We have 8 films that contain copper and want one with a surface energy of 0.864 J/m², allowing 0.040 J/m². Calculations with PET-OMAD-S+D3(BJ) in UPET are made for one candidate at a time.

Below is the mean nearest-neighbour distance of each candidate, taken from earlier calculations.

```
candidate,crystal structure,film,mean nearest-neighbour distance (Å)
CuScO2(11-20),R-3m,9.6 Å,1.86
CuInS2(110),I-42d,5.8 Å,2.26
TiCu4S4(001),I-42m,5.2 Å,2.18
Cu2O(111),Pn-3m,7.4 Å,1.82
GaCuTeS(11-20),R3m,4.0 Å,2.29
CuCl(110),zinc blende,9.4 Å,2.23
InCuO2(10-10),R-3m,4.8 Å,1.87
GaCuSe2(110),I-42d,9.9 Å,2.35
```

To choose the next candidate, we use a trend seen in earlier results for films that contain copper: where the mean nearest-neighbour distance is larger, the surface energy is mostly lower.

1. Starting with CuInS2(110), we obtain 0.752 J/m².
2. The result is below the target. We therefore try CuCl(110), with a smaller mean nearest-neighbour distance of 2.23 Å, and obtain 0.254 J/m².
3. Here the rule of thumb fails: the result for CuCl(110) moved away from the target. The mean nearest-neighbour distance alone does not fix the outcome, and we keep searching. Since we are below the target, we choose a crystal with a smaller mean nearest-neighbour distance. InCuO2(10-10), at 1.87 Å, gives 1.768 J/m².
4. This is too high, so we turn to a crystal with a larger mean nearest-neighbour distance: TiCu4S4(001), whose mean nearest-neighbour distance is 2.18 Å. It gives 0.879 J/m².

This crystal meets the requirement, which completes the search.